The pressure is sought at which TiO2 (I4_1/amd) has a birefringence of -0.129, within 0.002, using calculations with PBEsol in VASP 6.6.1. Runs could be performed at 0, 3, 6, 9 and 12 GPa and at no other settings.

Starting at 3 GPa, the result is -0.121. With the value too high and only one run so far, a second run at 9 GPa is needed. It yields -0.138. By a linear estimate from the last two runs, the target lies at about 5.8 GPa. The nearest setting, 6 GPa, yields -0.129. With this value inside the tolerance, no further runs are needed.